Effect of thickness of a film with (10-10) faces on the electron affinity of CdSe (wurtzite)

Calculations with PBE in VASP were run to find the thickness of a film with (10-10) faces that brings the electron affinity of CdSe (wurtzite) to 4.40 eV, within 0.04 eV. Only the following settings are available for the runs: 3.8, 7.6, 11.4 and 15.2 Å.

The search begins at 11.4 Å, which gives 4.57 eV. This is above the target, and one run does not show which way to go, so a second run is made at 15.2 Å. It gives 4.70 eV. As the last step led away from the target, 3.8 Å is tried next, giving 3.95 eV. With the target bracketed by 3.8 Å and 11.4 Å, the run at 7.6 Å follows, giving 4.39 eV. With this, the search is complete after four runs.